Among 12 crystals of space group P2/m that contain oxygen, one with a Young's modulus of 193.6 GPa, to within 7.0 GPa, is sought. Each candidate is calculated in turn with rigid-ion Morse in LAMMPS. The table lists the mean nearest-neighbour distance of each candidate from earlier calculations.

| candidate | mean nearest-neighbour distance (Å) |
|---|---|
| Si3GeO8 | 1.825 |
| Zr2GeSnO8 | 1.988 |
| SiGe3O8 | 1.860 |
| TiSi3O8 | 1.818 |
| SiGe2SnO8 | 1.857 |
| SiSn3O8 | 1.940 |
| SiGeSn2O8 | 1.877 |
| Li2CoGeO4 | 1.964 |
| Mg4SiSnO8 | 1.932 |
| Si2GeSnO8 | 1.827 |
| GeSn3O8 | 1.980 |
| Zr3GeO8 | 2.008 |

Earlier results for crystals of space group P2/m that contain oxygen show that those with a larger mean nearest-neighbour distance mostly have a lower Young's modulus. This trend guided the choice of candidates.

The first candidate is Li2CoGeO4, with a Young's modulus of 176.7 GPa.

The result falls short of the target. Mg4SiSnO8, whose mean nearest-neighbour distance is smaller at 1.932 Å, follows and gives 196.6 GPa.

This is the crystal that was looked for, and the search ends.